# Strain along [111] under uniaxial stress needed for a given c-axis lattice thermal conductivity at 300 K in BP (zinc blende)

At what strain along [111] under uniaxial stress does the c-axis lattice thermal conductivity at 300 K of BP (zinc blende) come to 471.82 W/(m K), within a tolerance of 2.00 W/(m K)? Calculations with PET-OMAD-S in UPET 0.3.1 are used to find out. For this question the available runs cover -1, -0.5, +0.5 and +1 % only.

The search begins at -1 %, where the result is 482.82 W/(m K). Too high at the extreme setting, so the next run moves inward. At +0.5 % the result is 450.21 W/(m K).

A linear estimate from the last two results puts the target near -0.49 %, so the next run is at -0.5 %, the closest setting available, and gives 470.42 W/(m K). The result lies within the allowed deviation from the target, so the search ends after three runs.